# Selecting a crystal from crystals of two elements by its Young's modulus

The question in this part is which of 12 crystals of two elements has a Young's modulus of 65.6 GPa, within 3.0 GPa, where the Young's modulus is calculated for one candidate at a time with r2SCAN+SOC in VASP 6.6.1. The mean nearest-neighbour distance of each candidate is already known from earlier calculations and is listed in the table below.

\begin{tabular}{lrr}
\hline
candidate & structure & mean nearest-neighbour distance (Å) \\
\hline
InF3 & ReO3 type & 2.07 \\
YPb3 & Cu3Au type & 3.44 \\
InAs & wurtzite & 2.64 \\
InSb & wurtzite & 2.84 \\
TaP & I4\_1md & 2.53 \\
YBi & rock salt & 3.16 \\
ScF3 & ReO3 type & 2.02 \\
Si3As4 & P-43m & 2.40 \\
ScIn3 & Cu3Au type & 3.18 \\
TlCl & rock salt & 3.21 \\
Mg2Si & antifluorite & 2.74 \\
YF3 & ReO3 type & 2.18 \\
\hline
\end{tabular}

Earlier results for crystals of two elements show that those with a larger mean nearest-neighbour distance mostly have a lower Young's modulus, and this trend was used to guide the choice of candidates.

The search begins with YF3, for which the calculation gives 79.9 GPa. As this is too high, a crystal with a larger mean nearest-neighbour distance was needed, so Si3As4 (mean nearest-neighbour distance of 2.40 Å) came next and gave 113.4 GPa. This does not fit the rule of thumb, since the result for Si3As4 is further from the target, which means that more than the mean nearest-neighbour distance is involved, and the search continues. Since the result is too high, I chose a crystal with a larger mean nearest-neighbour distance next, namely Mg2Si (2.74 Å), and it gives 119.9 GPa. The value for Mg2Si moved away from the target instead of toward it, so the mean nearest-neighbour distance is not the whole story, and further candidates were tried. Because the last result is too high, YBi was taken next, as its mean nearest-neighbour distance of 3.16 Å is larger, and the calculation gives 89.5 GPa. The value is above the target, so the search moves to a candidate with a larger mean nearest-neighbour distance. This is TlCl, whose mean nearest-neighbour distance is 3.21 Å, and it gives 18.4 GPa. This is too low, so the next candidate should have a smaller mean nearest-neighbour distance: ScIn3, with a mean nearest-neighbour distance of 3.18 Å, which gives 66.5 GPa. This meets the target of 65.6 GPa within the tolerance, so the search ends with this crystal after six runs.